## Matching a required band gap within a set of crystals that contain cadmium

Among 13 crystals that contain cadmium, one with a band gap of 2.07 eV (within 0.10 eV) is sought. Candidates are calculated one after the other with PBEsol in VASP.

From earlier calculations, mean nearest-neighbour distance is available for every candidate and is given in the table below.

```
candidate	structure	mean nearest-neighbour distance (Å)
Cd3HgTe3S	R3m	2.6587
CdPtPb	half-Heusler	2.8187
ZnAl4CdO8	Amm2	1.9334
MgCdO2	R3m	2.0250
MgCd2Sn2S5	Imm2	2.7037
Be3CdTe3Se	Pmm2	2.3794
Al2CdSe4	spinel	2.5717
Cd5Te4Se	Imm2	2.7422
CdPbBi2	P-4m2	3.2215
MgZnCd2S4	Cm	2.4049
Cd2AsCl	P3m1	2.6035
CdSnSe2	P4/mmm	2.8926
LiCdPO4	Pnma	1.7264
```

The choice was guided by a trend seen in earlier results for crystals that contain cadmium: a larger mean nearest-neighbour distance mostly comes with a smaller band gap.

The first candidate is Cd5Te4Se, for which a band gap of 0.49 eV is obtained. To bring the result up, Be3CdTe3Se was tried, having a smaller mean nearest-neighbour distance of 2.3794 Å. It gives 2.00 eV. This is therefore the crystal that was being looked for, with the target of 2.07 eV met within tolerance.